**Finding the strain along [0001] under uniaxial stress that gives Co2NiAg (P3m1) a set uniaxial stress**

At which strain along [0001] under uniaxial stress does the uniaxial stress of Co2NiAg (P3m1) come to −1.97 GPa, within 0.20 GPa? We find out with EAM in LAMMPS. Our data set gives results at -1, -0.5, +0.5 and +1 % only.

The first run, at −0.5 %, gives −0.90 GPa.

Here more stretching needs more tensile stress. Our result is too high, so −1 % is the sensible next step. It yields −1.83 GPa. This lies within the tolerance of the target, so the search ends.